# Finding the share of Ga replaced by Al that gives GaAs (zinc blende) a chosen mean nearest-neighbour distance

The question is which share of Ga replaced by Al brings the mean nearest-neighbour distance of GaAs (zinc blende) to 2.4834 Å, within 0.0006 Å. Runs with PW91 in GPAW 26.7.0 are used to find it. Runs could be carried out at 0, 25, 50, 75 and 100 % and at no other setting.

The search begins at 100 %, which gives 2.4805 Å. The first run was made at an extreme setting. Its result was too low. This left only the settings on one side as candidates. The next choice was 50 %, which gave 2.4832 Å. This result lies within the tolerance, so the search ends here.